### Finding the thickness of a hydrogen-capped film with (110) faces that gives SiC (zinc blende) the band gap I want

Which thickness of a hydrogen-capped film with (110) faces brings the band gap of SiC (zinc blende) to 1.569 eV, within 0.050 eV, can be answered with PBE calculations in ABINIT 10.8.3, and that is what was done here. We can run the calculation at 6.2, 10.8, 15.5 and 20.1 Å and at no other setting.

Starting at 10.8 Å, the calculation yields 1.821 eV. That is too high, and since a single run does not show which way to go, a second run was made at 6.2 Å, giving 2.462 eV. Since the value moved away from the target, 15.5 Å on the opposite side comes next and gives 1.691 eV. The direction was right, but the step was too small. Going further, to 20.1 Å, yields 1.549 eV. The result is within the tolerance, which ends the search after four runs.

To keep track of everything, I have put all the runs in one table, in the order they were done.

| thickness (Å) | band gap (eV) |
|---|---|
| 10.8 | 1.821 |
| 6.2 | 2.462 |
| 15.5 | 1.691 |
| 20.1 | 1.549 |